This part of the report searches for the strain along [001] under uniaxial stress that gives Ba2ZrTiO6 (P4/mmm) a minimum direct gap of 3.734 eV, within 0.006 eV, based on calculations with HSE06 in VASP 6.6.1. These calculations start from crystal structures which had been relaxed with PBE beforehand. Only the settings -1.6, -0.8, 0, +0.8 and +1.6 % were available for the runs.

At 0 %, the first calculation gives 3.748 eV. This is too high, and one run alone does not show which way to go, so a second run was made at +1.6 %, which gives 3.688 eV. The target lies between the results at 0 % and +1.6 %, so the next run was made at +0.8 %, between the two, and it gives 3.717 eV. Neither 0 % nor +0.8 % meets the tolerance, although the target of 3.734 eV lies between their results and the two settings are neighbours. The closest result is 3.748 eV, from 0 %. Drawing a straight line between both results gives about +0.36 % for the target.